The question here is which of 10 point defects in crystals that contain calcium has a substitution energy of 4.3 eV, within 0.2 eV. The substitution energy is calculated with PET-OMat-S+D3(BJ) in UPET 0.3.1, one candidate at a time. The table below lists the distance to the site's neighbours for each candidate, taken from earlier calculations.

| candidate | crystal structure | defect | mean distance to neighbours (Å) |
|---|---|---|---|
| CaCl2 | Pnnm | Te-doped, cell of 24 atoms | 3.0405 |
| CaLi3MnN3 | R-3 | Sb-doped, cell of 32 atoms | 2.5053 |
| CaLiSb | P4/nmm | Sn-doped, +1% biaxial strain in the (001) plane, cell of 24 atoms | 3.0236 |
| CaF2 | fluorite | Ti-doped, cell of 48 atoms | 2.2721 |
| BaCa2AsP | P4mm | Te-doped, cell of 30 atoms | 3.0643 |
| CaZn2As2 | P-3m1 | Sb-doped, cell of 30 atoms | 2.7734 |
| CaAl2O4 | P2_1/m | Pb-doped, cell of 28 atoms | 2.2646 |
| CaLu2S4 | spinel | Zn-doped, cell of 28 atoms | 2.4194 |
| K2CaC2O6 | R-3m | Sr-doped, cell of 44 atoms | 2.7264 |
| Na3CaYSe4 | P-43m | Pb-doped, cell of 36 atoms | 3.0126 |

Earlier results for point defects in crystals that contain calcium show that those with a larger distance to the site's neighbours mostly have a lower substitution energy, so I used that to guide the choice.

The first calculation, for Zn-doped CaLu2S4, gave 2.8 eV. The value is too low, so the next choice was Pb-doped CaAl2O4, whose distance to the site's neighbours is smaller at 2.2646 Å. It came out at 7.8 eV. The result lies above the target. The next candidate was Ti-doped CaF2, with a larger distance to the site's neighbours of 2.2721 Å, and it gave 4.2 eV. That matches the target of 4.3 eV within the tolerance, so this is the crystal I was looking for. It took three runs to find it.